### Finding the biaxial strain in the (010) plane that gives NbRuO4 (Cmmm) the wanted mean nearest-neighbour distance

The question is at which biaxial strain in the (010) plane the mean nearest-neighbour distance of NbRuO4 (Cmmm) reaches 2.045 Å, within 0.001 Å. We answer it with MACE-MPA-0 calculations in MACE. We can only run the calculation at a fixed set of settings, namely -1.5, 0, +1.5 and +3 %.

We start at -1.5 % and get 2.013 Å. The current value is too low. It is known that stretching a crystal usually moves its atoms apart. Following that, the next setting is +1.5 %, with a result of 2.045 Å. This is close enough to the target of 2.045 Å, and we can stop.